Which of 8 crystals that contain sodium has a density of 3.91 g/cm³, within 0.10 g/cm³? We calculate the density one candidate at a time with LDA in SIESTA 5.4.2. The mean atomic mass of each candidate is already known:

\begin{tabular}{lr}
\hline
candidate & mean atomic mass (u) \\
\hline
NaBiSe2 (P4/mmm) & 97.5 \\
NaAl2AgSe4 (I-4) & 62.6 \\
NaTaSe3 (R3c) & 88.2 \\
NaLi5As2 (P3m1) & 25.9 \\
NaLi2Sb (P6\_3mc) & 39.7 \\
BaNa2S2 (P-3m1) & 49.5 \\
NaBr2F (P4/mmm) & 50.4 \\
Na3LiZn2S4 (Imm2) & 33.5 \\
\hline
\end{tabular}

Earlier results show a trend for crystals that contain sodium. A higher mean atomic mass usually comes with a higher density. We choose candidates with this in mind. We start with NaLi2Sb, which gives 3.05 g/cm³. Since the result is too low, the next candidate has a higher mean atomic mass: NaBr2F, at 50.4 u, giving 3.86 g/cm³. That matches 3.91 g/cm³. The search ends after two runs.